Which of 12 crystals that contain lead has a bulk modulus of 127.6 GPa, to within 5.0 GPa, is determined by calculating one candidate after another with MACE-MPA-0 in MACE. For each candidate, the volume per atom has been obtained in earlier calculations. These values are collected in the table below.

<table>
<tr><th>candidate</th><th>structure</th><th>volume per atom (Å³)</th></tr>
<tr><td>Si16Ge2SnPb</td><td>Pm</td><td>22.26</td></tr>
<tr><td>HfRuPb2O6</td><td>P4/mmm</td><td>13.68</td></tr>
<tr><td>Ba2TiPbO6</td><td>Fm-3m</td><td>14.63</td></tr>
<tr><td>VPbB2O6</td><td>R-3</td><td>11.60</td></tr>
<tr><td>LaNbAlPbO6</td><td>F-43m</td><td>12.44</td></tr>
<tr><td>CsPbI2Cl</td><td>P4/mmm</td><td>47.57</td></tr>
<tr><td>MgSnPbSe3</td><td>P3m1</td><td>26.35</td></tr>
<tr><td>BaAl2PbO6</td><td>P4/mmm</td><td>11.84</td></tr>
<tr><td>Ge4Pb</td><td>I-4m2</td><td>26.63</td></tr>
<tr><td>Ge2Pb2Te3Se</td><td>Pmmm</td><td>30.35</td></tr>
<tr><td>MgPb3S4</td><td>Pm-3m</td><td>25.46</td></tr>
<tr><td>AlPb2SbO6</td><td>P4/mmm</td><td>12.70</td></tr>
</table>

Earlier results for crystals that contain lead show that those with a larger volume per atom mostly have a lower bulk modulus. This was used to guide the choice of candidates. Starting with AlPb2SbO6, a value of 145.5 GPa is obtained. With the result above the target, HfRuPb2O6 is selected next for its larger volume per atom of 13.68 Å³. This yields 173.6 GPa. The result for HfRuPb2O6 moved away from the target, contrary to the rule of thumb, so the volume per atom alone does not determine the outcome. The search is continued. As the value exceeds the target, a candidate with a larger volume per atom is chosen, namely Si16Ge2SnPb (22.26 Å³), which yields 74.6 GPa. A linear estimate from the two most recent results points to a volume per atom of about 17.67 Å³. The nearest remaining candidate is Ba2TiPbO6, with 14.63 Å³, for which 130.9 GPa is obtained. As this value lies within the tolerance of the target, the search among the crystals was concluded with this candidate.